### Finding the pressure that gives BN (P6_3/mmc) the minimum direct gap we want

We run VASP 6.6.1 with r2SCAN0 on BN (P6_3/mmc) and change the pressure until the minimum direct gap lands on 6.94 eV, within 0.01 eV. We don't relax the structures in these runs. That step uses r2SCAN+rVV10, a different method, and happens first. The runs are limited to 0, 2, 4 and 8 GPa, and nothing in between.

Running first at 0 GPa, we get 7.11 eV. Starting at an end of the range, we get a value that is too high. That leaves one direction to search in. 2 GPa comes next and gives 7.00 eV. A straight line through our last two results says about 3.1 GPa. We pick 4 GPa, the setting nearest to it, and get 6.94 eV. Close enough: the result sits within the tolerance, so the search ends here.